### Tuning the elastic constant C33 of C (P6_3/mmc) by pressure

For C (P6_3/mmc), the pressure is sought that gives an elastic constant C33 of 67.4 GPa, with a tolerance of 4.0 GPa. All runs use rev-vdW-DF2 in Quantum ESPRESSO. The available settings are limited to 0, 2, 4 and 8 GPa, and each run uses one of these.

Run 1, at 0 GPa, gives 42.9 GPa. Since the result at the extreme setting was already too low, the search continues on the one remaining side with 4 GPa, which gives 85.2 GPa. Drawing a straight line through the two latest results puts the target near 2.3 GPa, so the next run is at 2 GPa. It gives 65.1 GPa. The value is within the tolerance, which ends the search after three runs.